### Which of the crystals of four elements reaches a wanted minimum direct gap

Using r2SCAN in the unnamed code, I calculate the minimum direct gap of 10 crystals of four elements one at a time until one gives 2.9 eV within 0.1 eV.

The mean nearest-neighbour distance of each candidate is known from earlier calculations and is listed below.

\begin{tabular}{lrr}
\hline
candidate & structure & mean nearest-neighbour distance (Å) \\
\hline
ScGaN2O8 & P-4 & 1.4626 \\
Mg2ZnCdS4 & Pm & 2.4047 \\
SrBiAsO6 & P312 & 1.9571 \\
Na2BeSnS4 & I-4 & 2.3231 \\
Ba2ZrTiO6 & Amm2 & 2.1287 \\
MgCd2Se2S & I-4m2 & 2.5645 \\
YGa2BN4 & P3m1 & 1.8386 \\
MgSn2Pb3Te6 & C2/m & 3.1250 \\
LaAl2BiO6 & I-42m & 2.0214 \\
ScAlSi2O7 & C2 & 1.6885 \\
\hline
\end{tabular}

Among crystals of four elements, those with a larger mean nearest-neighbour distance have mostly shown a smaller minimum direct gap in earlier results. I relied on this when selecting candidates.

MgCd2Se2S comes first, and its minimum direct gap is 1.8 eV. The last result falls short, so I turn to LaAl2BiO6, whose mean nearest-neighbour distance of 2.0214 Å is smaller. This gives 3.1 eV. A linear estimate from the last two results points to a mean nearest-neighbour distance near 2.1050 Å. The closest remaining candidate is Ba2ZrTiO6, at 2.1287 Å, which gives 3.6 eV. Contrary to the rule of thumb, Ba2ZrTiO6 took the value further from the target. The mean nearest-neighbour distance clearly does not decide everything, and I go on. Since the value is above the target, I choose Mg2ZnCdS4, whose mean nearest-neighbour distance is larger at 2.4047 Å. Its result is 2.8 eV. This crystal meets the target of 2.9 eV, which ends the search.